**Finding a target substitution energy among selenium-doped crystals that contain nitrogen**

We calculate the substitution energy of 9 selenium-doped crystals that contain nitrogen one by one with MACE-MPA-0 in MACE until one lands within 0.300 eV of 10.195 eV. The following table gives the distance to the site's neighbours of the candidates, taken from earlier calculations.

\begin{tabular}{lrrr}
\hline
candidate & crystal structure & defect & mean distance to neighbours (Å) \\
\hline
AlIn3Sb3N & R3m & Se-doped, +1.2\% biaxial strain in the (0001) plane, cell of 32 atoms & 2.54 \\
Ga4P3N & P-43m & Se-doped, cell of 32 atoms & 2.60 \\
Al4P3N & P-43m & Se-doped, cell of 32 atoms & 2.50 \\
Si2N2O & Cmc2\_1 & Se-doped, cell of 60 atoms & 2.21 \\
Hf4C3N & Pm-3m & Se-doped, cell of 32 atoms & 2.50 \\
BN & wurtzite & Se-doped, cell of 48 atoms & 1.80 \\
Al3Ga4BAs4N4 & P3m1 & Se-doped, cell of 32 atoms & 2.44 \\
InN & rock salt & Se-doped, cell of 32 atoms & 2.59 \\
Ti2CN & P4/mmm & Se-doped, cell of 32 atoms & 2.37 \\
\hline
\end{tabular}

The choice draws on earlier results for selenium-doped crystals that contain nitrogen: where the distance to the site's neighbours is larger, the substitution energy is mostly lower.

1. The first candidate is Se-doped InN, with a substitution energy of 1.229 eV.
2. The result falls short of the target. We move to a smaller distance to the site's neighbours and take Se-doped BN (1.80 Å), which yields 10.162 eV.

That result matches the target within the tolerance, and this crystal is the one the search looks for.